At which strain along [100] under uniaxial stress does the band gap of GaInO3 (Cmc2_1) reach 1.597 eV, within 0.009 eV? To answer this, calculations with LDA in GPAW are run at several settings. The structures used here were not relaxed with the same method but had been relaxed beforehand with r2SCAN+D3(BJ). A run is possible at each of -1.5, -0.75, 0, +0.75 and +1.5 %, and these are the only settings we can use.

We begin at 0 %, where the calculation yields 1.567 eV. The value so far lies below the target. Since one run cannot show the direction to go, we try +1.5 % next and obtain 1.464 eV. The linear estimate based on the two most recent runs is about -0.44 %. Since -0.75 % is the nearest setting available, we calculate there and find 1.613 eV. In the end, no setting qualifies. The target of 1.597 eV falls between the results for the adjacent settings -0.75 % and 0 %, and both lie outside the tolerance. The closest result belongs to -0.75 %, namely 1.613 eV, and linear interpolation between the two indicates that the target would be met at about -0.49 %.